We want to find the biaxial strain in the (110) plane at which AlSb (zinc blende) has a density of 4.259 g/cm³, give or take 0.020 g/cm³. To find it, we run PET-MAD-S 1.6 in UPET. Runs exist for -3, -1.5, 0, +1.5 and +3 %. Those are the only settings we can pick from.

We start at 0 % and get 4.178 g/cm³. The current value is too low. It is known that stretching a crystal usually lowers its density. Following that, the next setting is -3 %, with a result of 4.354 g/cm³. A straight line through the last two results hits the target at roughly -1.4 %. The nearest setting to that is -1.5 %, which gives 4.263 g/cm³. Since this is within the tolerance of the target value, there is no need for another run.